Our goal here is a mean nearest-neighbour distance of 1.9459 Å for CoBiO3 (P4mm), within 0.0010 Å. We vary the pressure and calculate each setting with PBEsol in VASP. The runs are limited to 0, 5, 10 and 15 GPa, and nothing in between.

At 0 GPa, our first calculation gives 1.9532 Å. Right now we are too high. Here the physics helps: pressure usually brings the atoms closer together. That points us to 10 GPa, which gives 1.9400 Å. If we draw a straight line through the last two points, it reaches the target near 5.5 GPa. We run the closest available setting, 5 GPa, and get 1.9466 Å. We now hit 1.9459 Å within the tolerance, which finishes the search after three runs.